At which pressure does the minimum direct gap of SiGeSn2O8 (Cmmm) reach 3.63 eV, within 0.04 eV? Calculations with HSE06@PBE in GPAW 26.7.0 answer this. Before these calculations, each structure was relaxed with PBEsol. Calculations are available only at 0, 2, 4 and 8 GPa.

At 8 GPa, the first result is 3.74 eV.
The first run used an extreme setting and gave a value that is too high, which leaves settings on one side only. The next is 4 GPa, giving 3.53 eV.
The search ends without a match. Settings 4 GPa and 8 GPa are neighbours whose results bracket 3.63 eV, yet both fall outside the tolerance. Closest is 4 GPa, at 3.53 eV, and a straight line between the two results meets the target near 5.9 GPa.